Finding the strain along [010] under uniaxial stress that gives Ta2NbSi6 (C222) a chosen volume per atom

Using PBEsol in GPAW, we look for the strain along [010] under uniaxial stress that brings the volume per atom of Ta2NbSi6 (C222) to 14.597 Å³, within 0.020 Å³. Calculations are available at -1.2, 0, +1.2 and +2.4 % and at no other settings.

At 0 %, the first run gives a value of 14.372 Å³.

To correct a value that is too low, we use the fact that stretching a crystal usually gives it more volume. This leads to +2.4 %, and the run gives 14.604 Å³.

Since this is close enough to 14.597 Å³, the search is complete.

Between the runs, an interpolation gives about +2.33 % as the point where the value equals 14.597 Å³ exactly.